The question here is simple: which pressure gives CdSe (zinc blende) a volume per atom of 26.1 Å³, to within 0.1 Å³? We answer it step by step with LDA+SOC calculations in VASP. Each calculation has to use one of the settings listed here: 0, 1, 2, 3 and 4 GPa.

A first run at 0 GPa returns 27.4 Å³. So far the value is too high. Since pressure lowers the volume per atom, the next setting to try is 1 GPa, which gives 26.9 Å³. Using a linear estimate based on the last two runs, the target should lie at about 2.6 GPa. We try 3 GPa, the nearest available setting, which gives 26.1 Å³. This is near enough to 26.1 Å³, so we stop after three runs.